At what pressure does the mean nearest-neighbour distance of TaNb3AsP3 (Cm) reach 2.5297 Å, to within 0.0040 Å? We answer this with calculations using PET-OMat-S in UPET. We can carry out runs at 0, 5, 10, 15 and 20 GPa and at no other settings.

The search opens with a run at 0 GPa, which gives 2.5531 Å. So far the value is too high. Physics gives a clear hint here: pressure usually brings the atoms closer together. Following that hint, we move to 5 GPa and obtain 2.5323 Å. This meets the tolerance, and no further runs are needed.